Crystals of four elements: screening for a target volume per atom

Which of 9 crystals of four elements has a volume per atom of 10.528 Å³, within 0.500 Å³? We calculate the volume per atom one candidate at a time with PBEsol in SIESTA.

We already know the mean atomic mass of all candidates, as the following table shows.

| candidate | structure | mean atomic mass (u) |
|---|---|---|
| ScAlCu2O4 | C2/m | 33 |
| TiNb4C2N3 | R-3m | 49 |
| InAgSnO4 | Pmc2_1 | 58 |
| Ba2TiMoO6 | Fm-3m | 51 |
| In4SbP2N | P-4m2 | 82 |
| TaNbTl6Se8 | P-43m | 133 |
| Sr2NbPbO6 | Fm-3m | 57 |
| Y2Sc2AlN5 | C2/m | 36 |
| Zn2CdHgS4 | P-42m | 72 |

For crystals of four elements, earlier results show that the volume per atom mostly rises with the mean atomic mass, with a higher mean atomic mass giving a larger volume per atom. This steers the search.

First we calculate TaNbTl6Se8 and obtain 30.001 Å³.

The last value lies above the target, so the next candidate needs a lower mean atomic mass. We choose TiNb4C2N3 (49 u), which gives 10.581 Å³.

This crystal meets the criterion, and the search closes.